# Matching a required Young's modulus among crystals of space group Imm2 that contain phosphorus

The search covers 9 crystals of space group Imm2 that contain phosphorus for a Young's modulus of 99.98 GPa ± 2.00 GPa. Each candidate is calculated separately with PET-OMAD-S in UPET.

The candidates and their volumes per atom, from earlier calculations:

| candidate | volume per atom (Å³) |
|---|---|
| Ga3SbAsP | 23.57 |
| BaSrLi2P2 | 23.23 |
| Al2Ga2InP5 | 21.24 |
| Ga3Sb2P | 25.32 |
| NbAs2PI2 | 26.38 |
| GaIn4Sb3P2 | 29.22 |
| In3Sb2P | 31.18 |
| Al2BAsP2 | 17.93 |
| Al3Sb2P | 25.82 |

For crystals of space group Imm2 that contain phosphorus, earlier results link a larger volume per atom to a lower Young's modulus in most cases. This trend guides which candidate comes next. Candidate one, GaIn4Sb3P2, yields 60.29 GPa. To raise the value, Ga3SbAsP (volume per atom 23.57 Å³, so smaller) is tried: 88.88 GPa. The last two results, joined by a straight line, point to a volume per atom of about 21.38 Å³. Next is Al2Ga2InP5 (21.24 Å³): 100.68 GPa. This is close enough to 99.98 GPa. The crystal sought has been found after three runs.